This study searches for the biaxial strain in the (001) plane that brings the mean nearest-neighbour distance of LaYAl2O6 (Imm2) to 2.0077 Å, to within 0.0005 Å, using MACE-MPA-0 calculations in MACE. Only the settings 0, +0.5, +1 and +1.5 % were available for the runs.

The search begins at +0.5 %, with a result of 2.0042 Å. At this point the result is too low. It is known that stretching a crystal usually moves its atoms apart. This points the search toward +1.5 %, where the value is 2.0110 Å.

A linear estimate from the last two results places the target near +1.01 %, so the next run is at +1 %, the closest available setting. It yields 2.0076 Å. The value is close enough to the target, and the search ends after three runs.